Among 12 crystals of two elements, which has a volume per atom of 19.46 Å³, within 0.70 Å³? We calculate the volume per atom for one candidate after another with PBE in VASP.

Known values of the mean atomic mass for the candidates are as follows.

```
candidate    structure  mean atomic mass (u)
SiGe3            I-42d                  61.5
MgO             P4_132                  20.2
Mg2C              Fmmm                  20.2
TiGe              R-3m                  60.2
Be2S          P6_3/mmc                  16.7
Cd2S         CdI2 type                  85.6
InSe2           rutile                  90.9
NaH            WC type                  12.0
ErCl       zinc blende                 101.4
RbW2             P-3m1                 151.0
MgI2          fluorite                  92.7
SiF               Pmmn                  23.5
```

Among crystals of two elements, a higher mean atomic mass mostly goes with a larger volume per atom, according to earlier results. The search uses this rule. For RbW2, the first candidate, the calculation gives 25.22 Å³. This result is too high. A crystal with a lower mean atomic mass is tried next. That is ErCl, with a mean atomic mass of 101.4 u. It gives 31.09 Å³. Contrary to the expected trend, ErCl lies further from the target. The mean atomic mass alone does not decide the outcome, and we proceed. With the value too high, MgO follows, having a lower mean atomic mass of 20.2 u. It gives 19.55 Å³. This is the required crystal. The search took three runs.